This section looks for one among 13 crystals that contain silicon with a formation energy of -2.0166 eV/atom, within 0.1000 eV/atom. Candidates are calculated one at a time with SevenNet-l3i5 in SevenNet 0.13.0.

Earlier calculations give the mean nearest-neighbour distance for every candidate. They are listed below.

| candidate | structure | mean nearest-neighbour distance (Å) |
|---|---|---|
| ZrTiW2Si4 | Pmm2 | 2.5940 |
| Si2Ge3Pb | I-4m2 | 2.4876 |
| Zr2SiPbO8 | I-4m2 | 1.9014 |
| Mg4SiGeSn2N8 | P1 | 1.9404 |
| ZnSiO3 | Cm | 1.7551 |
| ZrSiGe2O6 | P4/mmm | 2.0023 |
| TaSi3Ge2C2 | Pm | 2.0246 |
| Ti2Si3Ge | P2/c | 2.5625 |
| LuAlSi2O7 | C2/c | 1.7079 |
| CuSiO3 | Pmn2_1 | 1.6668 |
| CoPtRu2Si8 | R3m | 2.3710 |
| La2MnCoSiGe | Pm | 2.5868 |
| Si2CO6 | C222 | 1.4862 |

Earlier results for crystals that contain silicon show that those with a larger mean nearest-neighbour distance mostly have a higher formation energy. This guides the choice.

Mg4SiGeSn2N8 is the first candidate. Its formation energy is -0.5940 eV/atom. The value is too high. So the search moves to a smaller mean nearest-neighbour distance. The next candidate is Si2CO6 (1.4862 Å), which gives -2.0845 eV/atom. That matches the target. No further crystal needs to be checked.